Calculations with r2SCAN in the unnamed plane-wave code are run on one candidate at a time to find which of 11 crystals that contain silver has a minimum optical phonon frequency of 45.06 cm⁻¹, within 2.00 cm⁻¹.

Below is the bulk modulus of each candidate, taken from earlier calculations.

```
candidate           bulk modulus (GPa)
LaAg2 (P6/mmm)                    58.3
AgIr2W (P4/mmm)                  231.2
Ag3Au (Cu3Au type)               115.4
Zn2AlAgTe4 (I-42m)                48.7
TiGa2Ag (I-4m2)                  109.8
AlAg (WC type)                   104.4
NiAgIr2 (P4/mmm)                 246.8
LaAg3B2 (P6/mmm)                 116.1
InAg2Au (P-6m2)                   89.9
LaAgO2 (R-3m)                     99.2
NaAgTe (P4/nmm)                   31.9
```

Earlier results suggest that, within crystals that contain silver, the minimum optical phonon frequency is mostly higher where the bulk modulus is higher. This informs the next choice.

Starting with InAg2Au, the calculated minimum optical phonon frequency is 47.29 cm⁻¹. Above target. Next is LaAg2, whose bulk modulus is lower, at 58.3 GPa. It returns 74.61 cm⁻¹. The rule of thumb fails for LaAg2, whose result lies further from the target. The bulk modulus is not the only factor. The search goes on. As the value is above the target, NaAgTe is chosen next for its lower bulk modulus of 31.9 GPa. It yields 30.11 cm⁻¹. The straight line through the two latest results meets the target at a bulk modulus near 40.8 GPa. The next candidate, Zn2AlAgTe4 (48.7 GPa), returns 43.67 cm⁻¹. That matches the target of 45.06 cm⁻¹ within the tolerance, so this is the crystal looked for, found after four runs.